This entry seeks the pressure at which Ba3ZrSn2O9 (P4/mmm) has a lattice parameter c of 12.220 Å. A deviation of 0.009 Å is accepted. The runs use PBEsol in VASP 6.6.1. The permitted settings are 0, 2, 4, 6 and 8 GPa. Runs at other settings are not possible.

The search starts at 0 GPa. The value there is 12.411 Å. It is known that pressure usually shortens the lattice parameters. The value reached so far is too high. The next run therefore uses 2 GPa. Its result is 12.360 Å. A straight line through the two latest points reaches the target at roughly 7.5 GPa. The setting 8 GPa comes closest. The run there gives 12.224 Å. This is close enough to the target. No further runs are needed.

The runs are summarized below. The rows follow the sequence of calculations.

| pressure (GPa) | c (Å) |
|---|---|
| 0 | 12.411 |
| 2 | 12.360 |
| 8 | 12.224 |